Task: find the pressure at which Ga3Ag3Sn2 (Pmm2) has a lattice parameter b of 5.839 Å (tolerance 0.003 Å). Calculations are run with PBE in VASP. Runs are possible only at the following settings: 0, 0.5, 1 and 2 GPa.

The first run is made at 0 GPa. Result: 5.864 Å. The value so far is too high. Since pressure usually shortens the lattice parameters, the next setting was taken on the side this indicates: 0.5 GPa, which gave 5.844 Å. The value moved toward the target without reaching it. At 1 GPa, further along, 5.830 Å is obtained. No setting meets the tolerance. The target of 5.839 Å lies between the results for 0.5 GPa and 1 GPa, which are neighbouring settings, but neither result is close enough. The closest is 0.5 GPa, with 5.844 Å. A straight line between the two results reaches the target at about 0.68 GPa.